# Matching a prescribed formation energy within crystals that contain cadmium

Among 13 crystals that contain cadmium, one with a formation energy of -2.040 eV/atom within 0.040 eV/atom is sought. Candidates are calculated one after another using PBEsol in Quantum ESPRESSO 7.5.

For each candidate, the mean atomic mass is available in advance:

| candidate | structure | mean atomic mass (u) |
|---|---|---|
| Ca3CdI2N2 | Cmm2 | 64 |
| Cd5Te4S | R3m | 110 |
| CaCd2P2 | P-3m1 | 65 |
| CdAg2Sn | Pm | 112 |
| MgCd2S3 | I-4m2 | 58 |
| Zn3Cd2Te2Se3 | R3m | 91 |
| Ca2MgCdI2N2 | Cmm2 | 62 |
| CdSb2 | Pna2_1 | 119 |
| KCdSb | P6_3mc | 91 |
| Na2CdSiO4 | C222_1 | 31 |
| Cd6Mo | Fm-3m | 110 |
| Zn2Cd4Te3Se3 | Cm | 100 |
| Cd2PbS3 | I-4m2 | 88 |

The choice of candidates rests on a trend seen in earlier results for crystals that contain cadmium, where a higher mean atomic mass mostly comes with a higher formation energy.

Calculated first, Cd6Mo has a formation energy of 0.146 eV/atom. As the result exceeds the target, the next candidate has a lower mean atomic mass. This is Na2CdSiO4, at 31 u, which gives -2.055 eV/atom. The result matches the target of -2.040 eV/atom within the tolerance, so this is the crystal that was looked for.